Objective: a Young's modulus of 473.5 GPa ± 8.0 GPa among 13 crystals that contain molybdenum. Method: PBEsol in the unnamed code, one candidate per run.

The volume per atom of each candidate is known from earlier calculations and is listed below.

| candidate | structure | volume per atom (Å³) |
|---|---|---|
| WMo3 | P4/mmm | 15.42 |
| WMoSi3Ge | Amm2 | 13.70 |
| Ta5Mo3N8 | Amm2 | 10.22 |
| TaMoSi | P-62m | 15.04 |
| TaWMo2P4 | Pmm2 | 14.49 |
| Ti2MoCN2 | I4/mmm | 9.61 |
| TaRhWMo | F-43m | 15.53 |
| HfVMoC2 | R3m | 11.80 |
| WMoSi2Ge2 | Cmmm | 14.10 |
| WMoSiGe3 | Amm2 | 14.47 |
| Mo2SiGe3 | Amm2 | 14.44 |
| Ta2WMoC4 | Pmm2 | 10.75 |
| AlRu2Mo | P4/mmm | 13.88 |

For crystals that contain molybdenum, earlier results link a larger volume per atom to a mostly lower Young's modulus. The next candidate is chosen on that basis. Run 1: WMoSiGe3, 376.3 GPa. Since the result is below target, HfVMoC2 is chosen for its smaller volume per atom of 11.80 Å³. It gives 354.2 GPa. The result for HfVMoC2 moved away from the target, against the rule of thumb. Volume per atom is therefore not the only factor. The search continues. Since the result is below target, Ti2MoCN2 is chosen for its smaller volume per atom of 9.61 Å³. It gives 475.6 GPa. The search ends here with this crystal. Total: three runs.